## Finding the pressure that gives Ti (hcp) a target c-axis Drude plasma energy

Here I determine, with PBEsol calculations in Quantum ESPRESSO, the pressure at which Ti (hcp) has a c-axis Drude plasma energy of 4.539 eV within 0.030 eV. Runs were possible only at 0, 4, 8, 12 and 16 GPa, so the answer is limited to these settings.

Starting at 0 GPa, I get 4.010 eV. The first run uses the setting at one end of the range and gives a value that is too low. Only settings on one side remain, so 4 GPa comes next. It gives 4.144 eV. Drawing a straight line through the last two results, I expect the target at about 15.8 GPa. At 16 GPa, the nearest setting, I get 4.519 eV. This is within the tolerance, so I stopped after three runs.